At which biaxial strain in the (001) plane does the volume per atom of Co2NiPt3 (C2/m) come to 13.33 Å³, within 0.01 Å³? Calculations with PET-OMat-S in UPET answer the question. For this question, the data set offers runs at -1.5, -1, -0.5 and 0 % and nowhere else.

The search begins at -1 %, which gives 13.41 Å³. Because the value is too high and stretching a crystal usually gives it more volume, the search chooses -1.5 % next. That run returns 13.33 Å³. This value falls within the tolerance of the target, so the search ends here after two runs.